This section looks for the biaxial strain in the (0001) plane at which the density of TaVN2 (P3m1) comes to 9.26 g/cm³ (to within 0.02 g/cm³). The calculations use PBE in VASP. Only the settings -3, -2, -1 and 0 % are available for calculation.

We begin at 0 %, which gives 9.03 g/cm³.
The current value is too low. It is known that stretching a crystal usually lowers its density, so the appropriate next step is -1 %, for which the value is 9.14 g/cm³.
Drawing a straight line through the last two results, we expect the target at about -2.1 %. The nearest setting we can use is -2 %. It gives 9.25 g/cm³.
The value lies inside the tolerance, so the search finishes with three runs.